Sought here is the biaxial strain in the (0001) plane at which HfTaC2 (R-3m) attains a volume per atom of 11.54 Å³, within 0.01 Å³, as calculated with MACE-MPA-0 in MACE. For this search, the permitted settings are -1.5, -1, -0.5 and 0 % and no others.

The search begins at 0 %, which gives 11.78 Å³. Because stretching a crystal usually gives it more volume, a value that is too high calls for a move toward −1 %. The run there gives 11.62 Å³. Drawing a straight line through the last two results puts the target near −1.50 %, so the next run is at −1.5 %. It gives 11.54 Å³. The target of 11.54 Å³ is met within the tolerance, and no further runs are needed.